Searching among films with (110) faces for a target electron affinity

Which of 14 films with (110) faces has an electron affinity of 2.0 eV, within 0.1 eV? To find out, the electron affinity was calculated for one candidate after another with PBEsol in VASP. For each of the candidates, the band gap is known from previous calculations. These values are given below.

```
candidate      crystal structure                     film  band gap (eV)
NaSi2N3(110)              Cmc2_1                    9.5 Å           3.10
Rb2Tl3I5(110)                  –  15 Å, Rb at the surface           1.76
PtSnTe4(110)                Imma                    5.7 Å           0.49
RuS2(110)                   Pa-3                    3.9 Å           0.15
HfTiO4(110)                 C2/m                   10.9 Å           3.24
BeSnP2(110)                I-42d                    7.6 Å           0.61
Sr2InPO6(110)              Fm-3m                   10.9 Å           0.24
ZnO(110)             zinc blende                    8.0 Å           1.21
Pb2SeS(110)                 P4mm                   12.3 Å           0.98
Na2BrCl(110)              P4/mmm                   11.5 Å           4.59
GaAlAs2(110)              Pmn2_1                   10.8 Å           0.95
NbBO4(110)              I4_1/amd                    6.6 Å           2.76
InSb(110)            zinc blende                   18.4 Å           0.35
Cu5Cl3F2(110)                  –    9 Å, F at the surface           0.68
```

Earlier results for films with (110) faces show that those with a larger band gap mostly have a smaller electron affinity, and this was used to guide the choice of candidates.

For the first candidate, ZnO(110), the electron affinity is 4.8 eV.

The value is above the target, so the next candidate has a larger band gap. This is Na2BrCl(110) (4.59 eV), which gives 2.0 eV.

The result is within the tolerance of the target, which means this is the crystal being looked for. The search took two runs.